Our target is a mean nearest-neighbour distance of 2.772 Å for Bi3SbSe6 (single layer), with a tolerance of 0.010 Å. The setting we vary is the share of Se replaced by S, and each run uses PBEsol in GPAW. Calculations are available only at the following settings: 0, 8.3, 41.7, 91.7 and 100 %.

The search begins with a run at 41.7 %, which gives 2.747 Å.

The result lies below the target. A second run at 0 % is needed to find the direction, and it gives 2.842 Å.

Since the results at 0 % and 41.7 % bracket the target, we try 8.3 %, which lies between them, and get 2.811 Å.

The target of 2.772 Å lies between the results for 8.3 % and 41.7 %, which are neighbouring settings, but neither result is within the tolerance. The closer of the two is 41.7 %, with 2.747 Å. A straight line between the two results reaches the target at about 28.7 %.